Among 15 films with (10-10) faces, we look for an ionisation energy of 3.4 eV within 0.1 eV, computing each candidate with LDA in CP2K. We take the crystal structures as relaxed with r2SCAN and do not relax them again.

Before the search starts, we list the band gap of each candidate from earlier calculations.

```
candidate          crystal structure             film  band gap (eV)
Al5GaN6(10-10)                  P31m           14.1 Å            3.0
ZrSiC2(10-10)                 P6_3mc            8.5 Å            0.2
SiC(10-10)                    P6_3mc  8.0 Å, H-capped            2.8
Cs2MgCdBr6(10-10)              P-3m1           13.1 Å            3.2
MgTe(10-10)                 wurtzite           11.9 Å            2.3
MgO(10-10)                  wurtzite            5.7 Å            2.7
Mg3Se2S(10-10)                 P-3m1            9.8 Å            0.4
Ge3Sn(10-10)                   P-3m1  7.2 Å, H-capped            0.7
AlGaInAs3(10-10)              P6_3mc           10.6 Å            0.8
Cs2ScCoBr6(10-10)              P-3m1           19.7 Å            0.6
Al2GaB3N6(10-10)                P31m            4.3 Å            1.8
ZnTe(10-10)                   P6_3mc            3.7 Å            1.9
InSb(10-10)                 wurtzite           15.9 Å            0.3
CsCaBr3(10-10)              P6_3/mmc            6.7 Å            4.3
MgS(10-10)                    P6_3mc            3.5 Å            1.0
```

The choice follows a trend seen in earlier results for films with (10-10) faces. Those with a larger band gap mostly also have a higher ionisation energy. We start with Ge3Sn(10-10). The calculation gives 4.2 eV. The result lies above the target. We move to a smaller band gap and choose InSb(10-10) (0.3 eV), which yields 4.7 eV. For InSb(10-10) the value moves the wrong way. The band gap guides the search only in part, and we continue. Since the result is too high, we go to a smaller band gap: ZrSiC2(10-10), at 0.2 eV, gives 3.4 eV. With its value inside the tolerance around the target of 3.4 eV, this crystal completes the search after three runs.